Using PBEsol in VASP 6.6.1, the volume per atom of 9 crystals that contain zirconium is calculated one candidate at a time until one lies within 0.40 Å³ of 10.48 Å³.

Each candidate's mean atomic mass is known beforehand and is given here.

\begin{tabular}{lrr}
\hline
candidate & structure & mean atomic mass (u) \\
\hline
ZrVRuN3 & P-6 & 48 \\
ZrTi3Si4 & Pmmm & 43 \\
Ba3ZrTi2O9 & Cmm2 & 50 \\
ZrPdTe4 & C2/m & 118 \\
Zr4Al3C6 & P6\_3/mmc & 40 \\
Li4ZrO4 & Cmcm & 20 \\
ZrCu2PbS4 & Pm & 69 \\
Zr2Nb2ReW & C2/m & 123 \\
Zr7HfN8 & P2/m & 58 \\
\hline
\end{tabular}

For crystals that contain zirconium, earlier results indicate that the volume per atom is mostly larger where the mean atomic mass is higher. The choice of candidates follows this.

We start with Zr7HfN8, which gives 11.75 Å³. This lies above the target. With its lower mean atomic mass of 50 u, Ba3ZrTi2O9 is calculated next and gives 13.51 Å³. Ba3ZrTi2O9 does not follow the expected trend: its result moved away from the target. Other factors besides the mean atomic mass matter, and further candidates are calculated. Being above the target, this calls for a lower mean atomic mass. Li4ZrO4, at 20 u, gives 10.59 Å³. This crystal meets the target of 10.48 Å³ within the tolerance, and the search stops.